Adjusting thickness of a film with (11-20) faces to set the band gap of BeO (wurtzite)

The question is at which thickness of a film with (11-20) faces the band gap of BeO (wurtzite) equals 5.887 eV, to within 0.010 eV. It is answered by PBEsol calculations carried out in Quantum ESPRESSO. Runs are available only at the following settings: 5.4, 8.1, 10.8 and 13.5 Å.

Starting at 10.8 Å, the result is 6.069 eV. Result too high. To establish the direction, the next run is at 8.1 Å: 6.018 eV. Direction correct, step insufficient. Next run at 5.4 Å: 5.885 eV. The search is terminated: the tolerance is satisfied after three runs.